Biaxial strain in the (0001) plane and the density of TaNbSe2S2 (P3m1): locating a target value

We want the density of TaNbSe2S2 (P3m1) to be 6.693 g/cm³, within 0.030 g/cm³. The question is which biaxial strain in the (0001) plane gives this. Calculations with PBE+D3(BJ) in VASP answer it. Calculations are available only at -3, -1.5, 0, +1.5 and +3 %.

First, a run at +3 %. This gives 6.553 g/cm³. We have a value that is too low. It is known that stretching a crystal usually lowers its density. This points to 0 % as the next setting. That run gives 6.837 g/cm³. Draw a straight line through the last two results. It meets the target near +1.5 %. We run at +1.5 %, the closest setting. The result is 6.682 g/cm³. The result lies within the tolerance. We are done after three runs.